Screening crystals of space group R-3m by minimum optical phonon frequency

We look for a crystal among 12 crystals of space group R-3m with a minimum optical phonon frequency of 101.71 cm⁻¹. A result within 6.00 cm⁻¹ counts. Each candidate is calculated on its own with PBE in the unnamed plane-wave code. Earlier calculations give the volume per atom for each candidate. They are listed in the table below.

| candidate | volume per atom (Å³) |
|---|---|
| B6P | 8.8 |
| Sc2CN | 12.2 |
| Nb2CN | 11.1 |
| Mg3Zn2O5 | 9.8 |
| NaLuSe2 | 25.1 |
| Cs2IBr | 55.3 |
| Sc4AlN5 | 10.9 |
| B6Sb | 10.4 |
| Y2CN | 15.6 |
| B6As | 9.3 |
| Y2ScGaN4 | 12.7 |
| Y3InN4 | 14.3 |

For crystals of space group R-3m, earlier results show that the volume per atom and the minimum optical phonon frequency mostly move in opposite ways. So a larger volume per atom points to a lower minimum optical phonon frequency. I chose candidates with this in mind.

1. For Nb2CN, the first candidate, we get 163.01 cm⁻¹.
2. That value is too high. We move to a larger volume per atom and take NaLuSe2, whose volume per atom is 25.1 Å³. The result is 101.91 cm⁻¹.

The target is met by NaLuSe2, at 101.91 cm⁻¹. In total we made two runs.